Finding the biaxial strain in the (0001) plane that gives NbWTe4 (P-6m2) a chosen density of states near the Fermi level

At what biaxial strain in the (0001) plane does the density of states near the Fermi level of NbWTe4 (P-6m2) come to 0.526 states/eV per atom, give or take 0.006 states/eV per atom? This search answers the question with r2SCAN calculations run in GPAW 26.7.0. All calculations start from structures previously relaxed with rev-vdW-DF2. Runs are available at -3, -2, -1 and 0 % and at no other settings.

Starting at -3 %, we get a result of 0.629 states/eV per atom. With the first run at a limit of the range and its value too high, the remaining choices all lie on one side. The run at -2 % yields 0.563 states/eV per atom. The linear estimate from the last two runs is about -1.4 %. The nearest setting we can use is -1 %, and it gives 0.527 states/eV per atom. That is within the tolerance, and the search stops here, after three runs in total.